**Adjusting the pressure to obtain a chosen density for GeSn2Pb3 (P3m1)**

To find the pressure at which GeSn2Pb3 (P3m1) has a density of 7.25 g/cm³, within 0.05 g/cm³, a series of PET-OMat-S calculations was run in UPET. Only the settings 0, 2, 4 and 6 GPa were available for the runs.

At 4 GPa, the first calculation gives a value of 7.55 g/cm³. At this point the result is too high. It is known that pressure raises the density. This points the search toward 0 GPa, where the value is 6.83 g/cm³. A linear estimate from the last two results places the target near 2.3 GPa, so the next run is at 2 GPa, the closest available setting. It yields 7.22 g/cm³. The value is close enough to the target, and the search ends after three runs.

For reference, the runs described so far are listed below in the order of calculation.

```
pressure (GPa)  density (g/cm³)
4                          7.55
0                          6.83
2                          7.22
```